Find the share of In replaced by Sc at which In2O3 (R-3c) has a Debye temperature of 462.6 K, within 10.0 K. The runs use MACE-MPA-0 in MACE 0.3.16. We may compute the crystal at 0, 25, 50, 75 and 100 % and at no other setting.

Run 1, at 50 %, gives 516.6 K.

Too high. A single run does not tell the direction, so we try 25 % as well and get 457.9 K.

The result meets the target 462.6 K within the tolerance, so no further run is needed.

An interpolation between the runs gives about 27.0 % for exactly 462.6 K.